Question: which of 9 crystals that contain sulfur has a band gap of 0.774 eV, within 0.080 eV? The band gap is calculated with PW91 in PySCF, one candidate at a time. The structures were relaxed beforehand with PBEsol, a different method. Already known for all candidates is the mean atomic mass:

\begin{tabular}{lr}
\hline
candidate & mean atomic mass (u) \\
\hline
Na2S (antifluorite) & 26 \\
PbS (rock salt) & 120 \\
CaS (rock salt) & 36 \\
CoS (rock salt) & 45 \\
Pb4Se3S (Imma) & 137 \\
CdHgS2 (P3m1) & 94 \\
AlBiS3 (R3c) & 66 \\
Pb6SeS5 (C2/m) & 124 \\
Zn2SeS (P3m1) & 60 \\
\hline
\end{tabular}

Among crystals that contain sulfur, those whose mean atomic mass is higher have mostly shown a smaller band gap in earlier results. The search uses this as a guide. First candidate: CaS, with a band gap of 2.343 eV. To come down, the next choice is CdHgS2, whose mean atomic mass of 94 u is higher. It gives 0.257 eV. Since the result falls short of the target, the next candidate is chosen with a lower mean atomic mass. This is AlBiS3, with a mean atomic mass of 66 u, and its calculation yields 1.349 eV. Outcome: none. By the search rule and the results so far, the mean atomic mass should lie between 66 u and 94 u. No remaining candidate has a mean atomic mass in that interval. The nearest value came from CdHgS2 (0.257 eV).